Crystals of space group I4/mmm that contain oxygen: screening by maximum zone-centre phonon frequency without LO shift

Using PBE in VASP, candidates from 12 crystals of space group I4/mmm that contain oxygen are calculated one after the other until one has a maximum zone-centre phonon frequency without LO shift within 20.00 cm⁻¹ of 592.01 cm⁻¹. Already available for every candidate is the mean atomic mass, listed here.

| candidate | mean atomic mass (u) |
|---|---|
| Na2NiO2 | 27.3 |
| Ce2ZrO6 | 51.9 |
| Sr4Bi2O | 112.1 |
| SrLi2Ta2O7 | 47.9 |
| Sr4As2O | 73.8 |
| Cd2SiO4 | 45.3 |
| Ba2ZrO4 | 61.4 |
| Ag2HgO2 | 89.7 |
| Sr4Sb2O | 87.1 |
| La2TeO2 | 87.5 |
| SrO2 | 39.9 |
| Ca4ZnO5 | 30.6 |

Within crystals of space group I4/mmm that contain oxygen, earlier results mostly pair a higher mean atomic mass with a lower maximum zone-centre phonon frequency without LO shift. The selection follows this.

Starting with Sr4As2O, the result is 337.05 cm⁻¹. With the value too low, SrO2 comes next for its lower mean atomic mass of 39.9 u, and it gives 890.83 cm⁻¹. The two most recent results, joined by a straight line, point to a mean atomic mass of roughly 58.2 u. Ba2ZrO4, with 61.4 u, is the nearest remaining candidate, and its calculation gave 511.70 cm⁻¹. A linear estimate from the last two results places the target near a mean atomic mass of 56.8 u. The closest remaining candidate is Ce2ZrO6 (51.9 u), which gives 595.42 cm⁻¹. Found it. This crystal meets the tolerance after four runs.